### The band gap of Al2InP3 (P3m1) as a function of the shear strain between [0001] and [1-100]

Using VASP with PBE, we search for the shear strain between [0001] and [1-100] at which the band gap of Al2InP3 (P3m1) equals 1.31 eV to within 0.01 eV. Calculations can be run only at the settings 0, +1.2, +2.4 and +3.6 %.

Our starting point is 0 %. There the result is 1.35 eV. Too high at the first, end-of-range setting. That leaves settings on one side only. The next, +2.4 %, gives 1.28 eV. If we draw a straight line through the last two results, it meets the target near +1.4 %. We therefore run at +1.2 %, the closest available setting, and obtain 1.31 eV. That lies close enough to the target of 1.31 eV, and the search is complete after three runs.